A search among crystals of four elements for a given volume per atom

The task is to find, among 11 crystals of four elements, one with a volume per atom of 13.582 Å³ ± 0.600 Å³. Candidates are calculated one by one with PET-OMat-S in UPET 0.3.1.

For all candidates the mean atomic mass is known in advance.

```
candidate   structure  mean atomic mass (u)
SrSc2NbO6         R32                 36.64
YSc3AlN5           Cm                 32.08
MnCdAsCl          R3m                 69.43
SrPd2BiP         I4mm                108.08
CaGaCuP2        I-4m2                 47.06
Sc4Ga2PtIr       R-3m                 88.32
AlGa2As2N          Cm                 55.05
MnIn2FeCu4       R-3m                 74.33
Na4CrPtF12       R-3m                 31.50
ZrHfTi6Si8       Cmmm                 48.85
Cs2AgSbBr6      Fm-3m                 97.49
```

For crystals of four elements, earlier results link mean atomic mass and volume per atom. A higher mean atomic mass usually comes with a larger volume per atom. The next candidate is chosen on this basis.

1. The search starts with MnCdAsCl. The result is 27.742 Å³.
2. The result lies above the target. Next is Na4CrPtF12, with a lower mean atomic mass of 31.50 u. It gives 13.959 Å³.

This crystal matches the target. The search ends after two runs.